We look for a crystal among 8 crystals of space group Cm that contain selenium whose effective hole mass is 0.202 mₑ, to within 0.020 mₑ. Each candidate is calculated in turn with r2SCAN+rVV10, using VASP. Before these calculations, all structures were relaxed with r2SCAN+D3(BJ).

Previous calculations have established the minimum direct gap of each candidate. These values are collected here.

| candidate | minimum direct gap (eV) |
|---|---|
| Al6Te2Se3S | 1.5 |
| Bi2Sb4Te8Se | 0.5 |
| In2TeSe | 0.7 |
| W4SeS7 | 1.7 |
| Mo4Se7S | 1.5 |
| WMoSe2S2 | 1.6 |
| Al8Se5S3 | 1.7 |
| Ga2In4TeSe5 | 0.7 |

In earlier results for crystals of space group Cm that contain selenium, crystals with a larger minimum direct gap were mostly found to have a larger effective hole mass. This is taken into account when selecting the next candidate. A first calculation, for Al8Se5S3, yields 0.584 mₑ. The result lies above the target. We therefore move to a smaller minimum direct gap and calculate In2TeSe (0.7 eV), which yields 0.191 mₑ. This crystal is the one sought, and the search ends with two runs in total.